For MgCo4Ge (P-6m2), the question is which pressure gives a volume per atom of 11.51 Å³ within 0.04 Å³. Each run is a MACE-MPA-0 calculation in MACE. The entries for this crystal cover 0, 5, 10 and 15 GPa and no other settings.

A first calculation at 0 GPa yields 12.14 Å³. The last result is too high. As pressure lowers the volume per atom, the next candidate is 5 GPa, whose run gives 11.80 Å³.

A linear estimate through the last two points gives about 9.3 GPa, so the next run is at 10 GPa. It yields 11.51 Å³. With this run the target of 11.51 Å³ is reached within the tolerance, after three runs in all.